This search looked for the pressure at which ZrHf3 (Pmm2) had a volume per atom of 20.686 Å³, within 0.020 Å³. All runs used LDA in SIESTA. Runs could be carried out only at 0, 0.5, 1 and 2 GPa.

The first run, at 0 GPa, gave 21.003 Å³.
Because pressure lowers the volume per atom, a value that was too high pointed towards 1 GPa. The run at 1 GPa gave 20.835 Å³.
From the last two runs, a linear estimate placed the target near 1.89 GPa. We used the closest available setting, 2 GPa, and obtained 20.674 Å³.
With 20.674 Å³ at 2 GPa, the target of 20.686 Å³ was met, after three runs.